### Strain along [001] under uniaxial stress needed for a chosen density in ZrHfO4 (P-4m2)

The density of ZrHfO4 (P-4m2) should come to 8.18 g/cm³, within 0.01 g/cm³. I search over the strain along [001] under uniaxial stress, with PBE in GPAW 26.7.0. I can only run the calculation at -1.5, -1, -0.5 and 0 %.

First run, at 0 %: 8.11 g/cm³. I need to correct a value that is too low. Given that stretching a crystal usually lowers its density, the setting to try is -0.5 %. It yields 8.15 g/cm³.

The last two points, joined by a straight line, put the target near -0.87 %. Closest available: -1 %. It gives 8.18 g/cm³. That is within the tolerance, so I stop here.